Among 11 crystals with the wurtzite structure, one with a transverse speed of sound of 2.680 km/s, within 0.050 km/s, is sought. Calculations with MACE-MPA-0+D3(BJ) in MACE are run one candidate at a time. For each candidate, earlier calculations provide the mean nearest-neighbour distance. These values are given in the table.

```
candidate	mean nearest-neighbour distance (Å)
ZnTe	2.65
CdS	2.54
GaSb	2.65
CdSe	2.66
CdTe	2.83
CdO	2.21
GaP	2.36
ZnO	1.99
ZnSe	2.46
InP	2.56
HgSe	2.68
```

We choose candidates using a trend in earlier results for crystals with the wurtzite structure. In these, the transverse speed of sound is mostly lower when the mean nearest-neighbour distance is larger.

1. CdSe is the first candidate. It gives 1.453 km/s.
2. This is under the target. Next is CdO, with a smaller mean nearest-neighbour distance of 2.21 Å. The result is 1.560 km/s.
3. The result is below the target. The next choice is ZnO, with a smaller mean nearest-neighbour distance of 1.99 Å. It gives 2.648 km/s.

This matches the target of 2.680 km/s. The search stops with this crystal.